Which of 12 crystals that contain niobium has a density of 6.0 g/cm³, within 0.2 g/cm³? The density is calculated with PBE in VASP, one candidate at a time.

Each candidate is listed below with its known mean atomic mass.

\begin{tabular}{lrr}
\hline
candidate & structure & mean atomic mass (u) \\
\hline
Ta3NbAl4 & I4/mmm & 93.0 \\
Sr2NbAuO6 & Fm-3m & 56.1 \\
Nb2W2C3N & Fmm2 & 75.4 \\
Ti3NbN4 & P4/mmm & 36.6 \\
HfNbO4 & R-3m & 55.9 \\
TaNbP2 & P4/mmm & 84.0 \\
Ta2NbB2 & P4/mbm & 95.3 \\
TaNb2N3 & C2/m & 68.1 \\
Ta2NbSi6 & C2/m & 69.3 \\
TiNb & Cmmm & 70.4 \\
BaSrZrNbO6 & P4mm & 50.5 \\
Nb4CN2 & I4/mmm & 58.8 \\
\hline
\end{tabular}

Earlier work on crystals that contain niobium shows a trend. A higher mean atomic mass mostly comes with a higher density. The next candidate is chosen with this in mind.

The search begins with Nb2W2C3N, which gives a density of 11.5 g/cm³. The value exceeds the target. A lower mean atomic mass is called for. Ti3NbN4 has 36.6 u and gives 6.1 g/cm³. The crystal matches the target within the tolerance. The search ends.